The goal is to find which of 12 crystals of space group P-4m2 has a band gap of 1.64 eV, within 0.06 eV. The band gap is calculated with PBE+D3 in GPAW, one candidate at a time. The structures used here come from an earlier relaxation with PBE. The mean atomic mass is already known for every candidate. It is listed in the table below.

| candidate | mean atomic mass (u) |
|---|---|
| GaInAs2 | 83.6 |
| AlBAs2 | 46.9 |
| Zn2HgSn3P6 | 72.8 |
| Al2Ga4As3P3 | 54.2 |
| GeSnC14 | 22.5 |
| Al2AsP | 40.0 |
| GeSn2C | 80.5 |
| AlInP2 | 50.9 |
| GaAlAs2 | 61.6 |
| In2AsP | 83.9 |
| Al2Ga4Bi3P3 | 87.7 |
| AlInAs2 | 72.9 |

We use a trend to guide the search. For crystals of space group P-4m2, earlier results link a higher mean atomic mass to a smaller band gap in most cases.

First, Al2AsP is calculated. The result is 1.48 eV. This result is too low. So the next candidate should have a lower mean atomic mass. I chose GeSnC14, with a mean atomic mass of 22.5 u. It gives 1.68 eV. The target of 1.64 eV is met within the tolerance. The search over crystals took two runs.